Calculations at the PBEsol level in GPAW were used to locate the strain along [110] under uniaxial stress at which MgAuSn (half-Heusler) attains a density of 8.50 g/cm³, to within 0.01 g/cm³. Runs can be carried out only at -1.2, 0, +1.2 and +2.4 %, with no intermediate settings.

The search starts at 0 % with a result of 8.54 g/cm³. It is known that stretching a crystal usually lowers its density. As the value reached so far is too high, the search moves to the side this points to, where +1.2 % gives 8.50 g/cm³. With this result inside the tolerance, the search stops, having taken two runs in total.